For Bi2Te3 (single layer), find the strain along a shortest lattice vector under uniaxial stress that gives a band gap of 0.85 eV, within 0.01 eV. Method PBEsol, program GPAW with local orbitals. Settings other than 0, +1, +2 and +3 % cannot be run.

At 0 % the result is 1.01 eV. With the first run at an end of the range and its value too high, only one direction is left. Running +2 % gives 0.91 eV. A straight line through the last two runs reaches the target near +3.2 %. The nearest available setting is +3 %, which gives 0.85 eV. That meets the target of 0.85 eV within tolerance after three runs. Search complete.